Problem: for K2PtC2 (P-3m1), which shear strain between [11-20] and [1-100] brings the mean nearest-neighbour distance to 2.118 Å within 0.001 Å? Each trial is a PBE calculation in VASP. The search is restricted to 0, +1.8, +3.6 and +5.4 %, since no other settings can be run.

We begin at 0 % and obtain 2.129 Å.

Too high already at the end setting: this leaves only the settings on one side. Trying +1.8 % next gives 2.123 Å.

Drawing a straight line through the last two points puts the target near +3.3 %. We run the nearest setting, +3.6 %, and get 2.118 Å.

The result meets the target 2.118 Å within the tolerance, so no further run is needed.